## Looking through crystals of space group P-62m that contain lead for the target density of states near the Fermi level

This search covers 8 crystals of space group P-62m that contain lead. The aim is a density of states near the Fermi level of 0.838 states/eV per atom, within 0.020 states/eV per atom, calculated with PBEsol in VASP 6.6.1, one crystal after another. For guidance we list the known mean atomic mass of each candidate:

```
candidate  mean atomic mass (u)
Li6CoPb2                   57.2
Zr3Cu4Pb2                 104.7
Pt6Si2Pb                  159.3
NbCrPb                    117.4
NbMnPb                    118.3
Li6FePb2                   56.9
CaCdPb                    119.9
Li6PtPb2                   72.3
```

The choice follows a trend from earlier results: in crystals of space group P-62m that contain lead, the mean atomic mass and density of states near the Fermi level mostly move in opposite directions, so a higher mean atomic mass points to a lower density of states near the Fermi level.

The calculation for NbMnPb, our first pick, gives 0.803 states/eV per atom. That is too low, so we move to a crystal with a lower mean atomic mass: NbCrPb, at 117.4 u. It gives 0.841 states/eV per atom. This crystal is the one the search looks for, so it stops here.